The question was at which strain along [0001] under uniaxial stress the minimum direct gap of Zn3CdTe4 (P3m1) would be 0.782 eV, with a tolerance of 0.004 eV. It was answered by runs with PBE in GPAW 26.7.0. Calculations could be carried out only at 0, +0.5, +1 and +1.5 %.

The first run, at 0 %, gave 0.813 eV. At the outermost setting, the first run had returned a value above the target. The search continued on the one remaining side with +1 %, which gave 0.754 eV. From the last two runs, a linear estimate placed the target at roughly +0.53 %. The nearest setting available was +0.5 %, which gave 0.784 eV. This met the tolerance, and the search stopped after three runs.